Among 13 crystals of two elements, one with a transverse speed of sound of 1.30 km/s ± 0.06 km/s is to be found. CHGNet 0.3.0 calculations in the chgnet package are made for one candidate at a time.

For each candidate, the mean atomic mass is known beforehand. These values are listed here.

```
candidate,mean atomic mass (u)
ZnPt3 (Cu3Au type),162.7
LuIn3 (Cu3Au type),129.9
Ga2Au (antifluorite),112.1
InP (zinc blende),72.9
TaN (rock salt),97.5
NbRh3 (Cu3Au type),100.4
HfC (rock salt),95.3
BAs (zinc blende),42.9
FeNi (P4/mmm),57.3
LaN (rock salt),76.5
AuPt (P4/mmm),196.0
VFe (CsCl type),53.4
AlRh (CsCl type),64.9
```

Earlier results for crystals of two elements show that those with a higher mean atomic mass mostly have a lower transverse speed of sound. This was used to guide the choice of candidates. The first candidate is AuPt, for which 1.18 km/s is obtained. With the result below the target, ZnPt3 is calculated next, as its mean atomic mass of 162.7 u is lower. This yields 1.27 km/s. The target of 1.30 km/s is met within the tolerance, so this crystal is the one that was looked for.